Elastic constant C13 of GaBSbP (P3m1) as a function of biaxial strain in the (0001) plane

Search for the biaxial strain in the (0001) plane that brings the elastic constant C13 of GaBSbP (P3m1) to 16.61 GPa, within 0.70 GPa. The values are calculated with PBEsol in Quantum ESPRESSO 7.5. The set of possible settings is fixed. It consists of 0, +1.5, +3 and +4.5 %.

First run: 0 %, giving 26.78 GPa. The first run used a setting at one end of the range. Its result was too high. Only settings on one side remain. The next run uses +1.5 % and gives 21.47 GPa.

From the last two runs, a straight line puts the target at about +2.9 %. At +3 % the value is 16.65 GPa. That meets the tolerance, and the search stops after three runs.

The runs described so far are listed below in order.

```
strain (%)  C13 (GPa)
0               26.78
1.5             21.47
3               16.65
```